Among 12 crystals of space group C2/m, the aim is to find one whose density is 5.762 g/cm³, within 0.200 g/cm³. Each candidate is calculated in turn with MEAM using LAMMPS.

The candidates and their known mean atomic mass are as follows:

| candidate | mean atomic mass (u) |
|---|---|
| Co2Cu | 60 |
| MnFe2Co2 | 57 |
| Cu6Pt | 82 |
| Ni5Pt | 81 |
| MnFeCo2Ni4 | 58 |
| MnCo | 57 |
| CoCu2 | 62 |
| CoNi4 | 59 |
| AlNi | 43 |
| CoPt | 127 |
| MgAl4 | 26 |
| Co3Pd2 | 78 |

For crystals of space group C2/m, earlier results suggest that the density is mostly higher where the mean atomic mass is higher. The choice of candidates follows this trend.

First, CoPt is calculated. Its density is 15.630 g/cm³. That is too high, so a crystal with a lower mean atomic mass comes next: AlNi, whose mean atomic mass is 43 u. It gives 5.745 g/cm³. This crystal is the one that was looked for, so the search ends after two runs.